The question is which of 11 crystals that contain nitrogen has a density of 5.751 g/cm³, within 0.200 g/cm³. The density is calculated for one candidate at a time with r2SCAN in VASP. For each candidate, the mean atomic mass is already available:

<table>
<tr><th>candidate</th><th>mean atomic mass (u)</th></tr>
<tr><td>Ca2MgSbN (P4/mmm)</td><td>48.05</td></tr>
<tr><td>V3B3N8 (P-6)</td><td>21.24</td></tr>
<tr><td>Ru3CN2 (Amm2)</td><td>57.21</td></tr>
<tr><td>Sc3InN4 (P2/c)</td><td>38.21</td></tr>
<tr><td>Al3InN4 (Cm)</td><td>31.47</td></tr>
<tr><td>Ti3Al2N5 (C2/m)</td><td>26.76</td></tr>
<tr><td>LiNO2 (Imm2)</td><td>13.24</td></tr>
<tr><td>Sc2BN3 (P-3m1)</td><td>23.79</td></tr>
<tr><td>RuWCN (P3m1)</td><td>77.73</td></tr>
<tr><td>ScInN2 (P-3m1)</td><td>46.95</td></tr>
<tr><td>TiGeN2 (R-3m)</td><td>37.13</td></tr>
</table>

Since earlier results for crystals that contain nitrogen show that a higher density is mostly found together with a higher mean atomic mass, the candidates were chosen accordingly. Starting with V3B3N8, a value of 3.641 g/cm³ is found. As the result is below the target, TiGeN2 was chosen next for its higher mean atomic mass (37.13 u). This gives 5.634 g/cm³. This is therefore the crystal that was being looked for, with the target of 5.751 g/cm³ met within tolerance.